Goal: a minimum direct gap of 1.06 eV, within 0.04 eV, among 12 crystals that contain selenium. One candidate per run, calculated with PBE+D3 in VASP. Geometries were relaxed with PBEsol in a preceding step.

Each candidate is listed with its known mean atomic mass:

| candidate | structure | mean atomic mass (u) |
|---|---|---|
| Na3AlGeSe | Ima2 | 41.3 |
| Cd4Se3S | Cm | 89.8 |
| Cd5TeSe2S2 | I-4m2 | 91.2 |
| Na3AlSeC | Ima2 | 31.2 |
| Zn3CdSe4 | Pm | 78.1 |
| In2CdSe4 | I-42m | 94.0 |
| Mg4Se3S | Cm | 45.8 |
| Al2GaInSe6 | Cm | 71.2 |
| Zn2SeS | R3m | 60.4 |
| Zn4Se3S | Cm | 66.3 |
| Cd2HgSeS2 | P3m1 | 94.8 |
| Na3AlSiSe | Ima2 | 33.8 |

Among crystals that contain selenium, earlier results show that a higher mean atomic mass mostly goes with a smaller minimum direct gap. This guides the choice of candidates.

The first candidate is Cd2HgSeS2, with a minimum direct gap of 0.23 eV. This is too low, so the next candidate has a lower mean atomic mass: Zn4Se3S, with 66.3 u. It gives 1.51 eV. From a straight line through the last two runs, the target lies near a mean atomic mass of 76.3 u. Zn3CdSe4 (78.1 u) is nearest among the rest and gives 1.06 eV. This is the crystal being looked for. The search ends after three runs.